Using CP2K 2026.2 and PBE, a series of runs was performed on AlGa5N6 (Cm) to locate the share of N replaced by P at which its volume per atom equals 15.86 Å³ within 0.50 Å³. Only the following settings can be computed: 0, 16.7, 50, 83.3 and 100 %.

The search begins at 100 %, where the result is 21.02 Å³. With the first run at the outermost setting and its value too high, only settings on the opposite side are left to consider. The next run, at 83.3 %, gives 19.10 Å³. From a linear estimate based on the last two runs, about 55 % is expected to give the target. The calculation is therefore run at 50 % and returns 15.76 Å³. This value meets the target within the tolerance, and the search is therefore complete.